For ZrPtS4 (P2/m), the strain along [010] under uniaxial stress was sought at which the mean nearest-neighbour distance equalled 2.444 Å to within 0.001 Å. All runs used PBE+D3(BJ) in GPAW. No runs could be made outside the settings -4.5, -3, -1.5 and 0 %.

A first calculation at 0 % returned 2.451 Å. Because stretching a crystal usually moves its atoms apart, and because the value so far was too high, the search continued with −3 %. This run gave 2.444 Å. The search ended at −3 %, where 2.444 Å met the target. It required two runs in all.